**Finding the strain along [100] under uniaxial stress that gives MgZnCd2Se4 (Amm2) the wanted minimum direct gap**

Problem: at which strain along [100] under uniaxial stress does the minimum direct gap of MgZnCd2Se4 (Amm2) reach 1.850 eV, to within 0.006 eV? We answer this with HSE06@PBE calculations in GPAW 26.7.0. We did not relax the structures again, since they had already been relaxed with PBEsol. Keep in mind that calculations are available only at -3.6, -2.4, -1.2 and 0 %, so the answer has to be one of these settings.

At 0 %, the first calculation yields 1.973 eV. Result of the first run, at an extreme setting: too high. Settings on one side are therefore excluded, and −2.4 % is run next. It gives 1.897 eV.

Drawing a straight line through the last two results, we expect the target at about −3.9 %. The nearest setting we can use is −3.6 %, and it gives 1.847 eV. That is within the tolerance, which ends the search after three runs.